For BiFeO3 (R3c), we searched for the biaxial strain in the (10-10) plane that brings the band gap to 0.980 eV, allowing a deviation of 0.004 eV, using LDA as implemented in CP2K 2026.2. We used structures that had previously been relaxed with HSE06. Runs are available at -2, -1, 0, +1 and +2 % and at no other settings.

Beginning at +2 %, we find 1.059 eV.
Because the first run was already at a limit of the range and came out too high, the remaining choices all fall on one side. 0 % was next in line and produced 0.997 eV.
Following a straight line through the two most recent runs, we expect the target around −0.5 %. At −1 %, the nearest available setting, we obtain 0.981 eV.
This is close enough to 0.980 eV to satisfy the tolerance, and the search stops at this point.